The task is to find, among 10 crystals of space group P3_121 that contain oxygen, a crystal whose volume per atom is 13.907 Å³ within 0.300 Å³. Each candidate is calculated in turn with PBE, using GPAW 26.7.0. Each candidate's mean atomic mass is available in advance, and the values are set out below.

```
candidate  mean atomic mass (u)
FePO4                        25
SnO2                         50
GeO2                         35
CO2                          15
AlAsO4                       28
SiO2                         20
AlNO4                        17
TiO2                         27
AlPO4                        20
NiPO4                        26
```

In earlier results for crystals of space group P3_121 that contain oxygen, those with a higher mean atomic mass have mostly had a larger volume per atom, so we choose candidates with this in mind.

1. Starting with SnO2, the calculation gives 18.321 Å³.
2. Since the value is too high, we choose GeO2, with a lower mean atomic mass of 35 u, and obtain 14.405 Å³.
3. Too high, so a lower mean atomic mass is wanted. We take AlAsO4 (28 u), which yields 14.577 Å³.
4. The result for AlAsO4 moved away from the target, against the rule of thumb, so the mean atomic mass is not all that counts. The search goes on. Since the value is too high, we choose NiPO4, with a lower mean atomic mass of 26 u, and obtain 13.759 Å³.

With this result we have found the crystal sought, and the search ends.